Which of 16 crystals that contain tantalum has a minimum direct gap of 1.820 eV, within 0.100 eV? To answer this, the minimum direct gap is calculated candidate by candidate at the LDA level using GPAW.

Earlier calculations provide the volume per atom for every candidate, as summarised in the following table.

```
candidate	volume per atom (Å³)
YTaSiGeO8 (I-4m2)	11.19
YTaO4 (P2/c)	11.65
Ca2ScTaO6 (P4/mmm)	12.37
Sr2ScTaO6 (P4/mmm)	12.76
TaAlSi2O8 (I-4m2)	9.55
ScTaO4 (P2/c)	11.19
Ta3Al3N8 (P-6)	13.54
ScTaO4 (I-4m2)	12.66
LiTaO3 (R3c)	10.22
YTaSi2O8 (I-4m2)	10.74
TaAlC2 (P6_3mc)	12.58
LiTaO3 (Cmcm)	13.49
TaAu3S4 (P-43m)	24.64
TaAlO4 (I-4m2)	11.17
NaTaO3 (cubic perovskite)	11.95
TaAlSiGeO8 (I-4m2)	9.90
```

Previous results for crystals that contain tantalum reveal an inverse correlation: those with a larger volume per atom mostly exhibit a smaller minimum direct gap. This informs the order of evaluation.

We begin with ScTaO4 (P2/c), for which the minimum direct gap is 4.087 eV. As this exceeds the target, a crystal with a larger volume per atom is chosen next: Ta3Al3N8, with 13.54 Å³, which gives 1.790 eV. This crystal therefore meets the criterion of 1.820 eV, and the search concludes after two runs.